For NbO2 (rutile), the pressure is sought at which the change in volume per atom equals -0.82 % within 0.10 %. All runs use PBE in VASP 6.6.1. Calculations are available only at the following settings: 2, 4, 6 and 8 GPa.

Starting at 8 GPa yields -3.16 %. Too low a value at the very first setting, which lies at one end of the range, leaves settings on one side only. Of these, 4 GPa is tried next and gives -1.65 %. A straight line through the last two runs reaches the target at about 1.8 GPa. The nearest available setting is 2 GPa, which gives -0.84 %. That result meets the target of -0.82 % within the tolerance, so no further runs are needed.